Finding the biaxial strain in the (001) plane that gives SrCl2 (fluorite) a chosen electronic permittivity

For SrCl2 (fluorite), we want the biaxial strain in the (001) plane that gives an electronic permittivity of 2.886 within 0.004. Calculations with PBE in the unnamed plane-wave code settle this. We can run the calculations at -2, -1, 0, +1 and +2 %, and at no other settings.

The first run, at 0 %, gives 2.878. The result lies too low. A single run shows no direction, so we add one at -1 %, giving 2.899. There is no setting that works here. The target of 2.886 falls between the results for -1 % and 0 %, two neighbouring settings, and both miss it by more than the tolerance. 0 % is nearer, at 2.878. A straight-line estimate gives about -0.4 %.